Target: a band gap of 0.637 eV, within 0.100 eV. Candidates: 15 crystals of space group C2/m. Method: PBEsol in SIESTA 5.4.2, one candidate per run. The table lists the formation energy of each candidate, taken from earlier calculations.

| candidate | formation energy (eV/atom) |
|---|---|
| CsRbLi4Cl6 | -2.07 |
| BaSrO4 | -2.06 |
| CoCu2 | 0.17 |
| InCo2 | 0.25 |
| Na2MgSnSe4 | -0.96 |
| Ni3Sb4 | -0.07 |
| RbCu3S2 | -0.54 |
| NaLi2Rh3O6 | -1.34 |
| Si5Pb | 0.20 |
| YSc2Al2N5 | -1.82 |
| Al3Ni2Rh | -0.76 |
| NbP2 | -0.82 |
| Sc2Ga2SiO8 | -2.78 |
| LiCrO2 | -2.23 |
| ScAlN2 | -1.85 |

The choice follows a trend from earlier results for crystals of space group C2/m: where the formation energy is higher, the band gap is mostly smaller.

1. First, Si5Pb: the band gap is 0.000 eV.
2. Since the value is too low, we try Ni3Sb4. Its formation energy of -0.07 eV/atom is lower. The result is 0.000 eV.
3. Below the target, the search moves to a lower formation energy and takes RbCu3S2 (-0.54 eV/atom). This gives 0.569 eV.

This crystal matches the target of 0.637 eV. No further candidates are needed.